## Which of the crystals of space group P3m1 that contain sulfur has the wanted lattice parameter a?

Question: which of these 11 crystals of space group P3m1 that contain sulfur reaches a lattice parameter a of 4.26 Å, within 0.02 Å? We answer it with PBE in GPAW, one candidate per run.

Below is the mean atomic mass of each candidate. These values are already known.

```
candidate   mean atomic mass (u)
Hg2SeS                     128.1
NaLiAl2S4                   26.5
Cd2HgSeS2                   94.8
CdS                         72.2
MnZnSeS                     57.8
LiAlS2                      24.5
CdPbS2                      95.9
Cd5HgTe3S3                 103.5
NiPdTeS                     81.2
Zn3HgSeS3                   71.5
Ba2SO                       80.7
```

This rule holds for crystals of space group P3m1 that contain sulfur in earlier results: if the mean atomic mass is higher, the lattice parameter a is mostly larger too. It guides the search.

First we calculate Cd5HgTe3S3. Its lattice parameter a is 4.43 Å. The result is too high, so we go to a lower mean atomic mass. The next candidate is NiPdTeS (mean atomic mass 81.2 u). We get 3.84 Å. A straight line through the last two results reaches the target at a mean atomic mass of about 97.1 u. The nearest remaining candidate is CdPbS2, with 95.9 u. We get 4.24 Å. This matches the target of 4.26 Å. The search ends here.